# Finding the share of Zr replaced by Hf that gives ZrPb2 (P2_1/m) a wanted lattice parameter b

For ZrPb2 (P2_1/m), the lattice parameter b is to be brought to 4.406 Å, within 0.003 Å, by choosing the share of Zr replaced by Hf. Calculations with r2SCAN in the unnamed code at different settings settle the question. Here the available settings are 0, 25, 50, 75 and 100 %, and results exist for no others.

We begin at 75 % and obtain 4.384 Å. The result falls short of the target, and one run cannot tell us which way to go. A second run at 50 % gives 4.365 Å. The value moved away from the target. A run on the other side, at 100 %, gives 4.405 Å. The result agrees with 4.406 Å to within the tolerance, and no further runs are needed.